## Screening films that contain lutetium by ionisation energy

Which of 9 films that contain lutetium had an ionisation energy of 5.3 eV, within 0.1 eV? We calculated one candidate after another with PBE in Quantum ESPRESSO 7.5.

The table below lists the band gap of each candidate from earlier calculations.

```json
[
  {"candidate": "Lu2Sc4Al3N9(10-10)", "crystal structure": "–", "film": "8 Å, Lu at the surface", "band gap (eV)": 0.50},
  {"candidate": "LuF3(0001)", "crystal structure": "P-3c1", "film": "10.3 Å", "band gap (eV)": 6.79},
  {"candidate": "LaLuO3(001)", "crystal structure": "Pnma", "film": "8.7 Å", "band gap (eV)": 3.21},
  {"candidate": "Lu2Sc2SeO5(001)", "crystal structure": "–", "film": "12 Å, Se at the surface", "band gap (eV)": 0.53},
  {"candidate": "LaLu2ScO6(11-20)", "crystal structure": "–", "film": "8 Å, Sc at the surface", "band gap (eV)": 2.68},
  {"candidate": "Lu2Sc3N5(010)", "crystal structure": "Immm", "film": "6.9 Å", "band gap (eV)": 0.26},
  {"candidate": "Lu2O3(0001)", "crystal structure": "P-3m1", "film": "17.3 Å", "band gap (eV)": 3.96},
  {"candidate": "La3LuO6(11-20)", "crystal structure": "P3m1", "film": "3.9 Å", "band gap (eV)": 2.71},
  {"candidate": "LaLu2YO6(11-20)", "crystal structure": "–", "film": "8 Å, Y at the surface", "band gap (eV)": 2.64}
]
```

The choice was guided by earlier results for films that contain lutetium: a larger band gap mostly went with a higher ionisation energy. The search began with Lu2Sc4Al3N9(10-10), at 3.4 eV. The value fell short of the target, so we moved to a larger band gap and took LaLu2ScO6(11-20) (2.68 eV), which gave 4.9 eV. A straight line through the last two results put the target at a band gap of about 3.26 eV. Of those left, LaLuO3(001) came nearest, at 3.21 eV, and gave 5.2 eV. This crystal was the one sought, which ended the search.